# Picking one crystal from crystals of space group Im-3m by its lattice parameter a

Using PBEsol in ABINIT 10.8.3, candidates from 11 crystals of space group Im-3m are calculated in turn to find a lattice parameter a of 5.2433 Å, within 0.0400 Å.

Each candidate is listed with its mean atomic mass, which is already known.

| candidate | mean atomic mass (u) |
|---|---|
| V3Mo5 | 79.07 |
| V7Rh | 57.44 |
| Ta3W5 | 182.76 |
| TiW7 | 166.84 |
| V7Pt | 68.96 |
| SeS3 | 43.79 |
| MnGa4 | 66.77 |
| Nb3W5 | 149.74 |
| Se3S | 67.24 |
| TaW7 | 183.48 |
| Ta3Mo5 | 127.82 |

Among crystals of space group Im-3m, a higher mean atomic mass has mostly gone with a larger lattice parameter a in earlier results, so that guides which candidate to try.

A first calculation for Ta3W5 gives 6.3862 Å. The value lies above the target. A lower mean atomic mass is called for, and SeS3, at 43.79 u, gives 5.2221 Å. Found after two runs: this crystal is within the tolerance of the target value.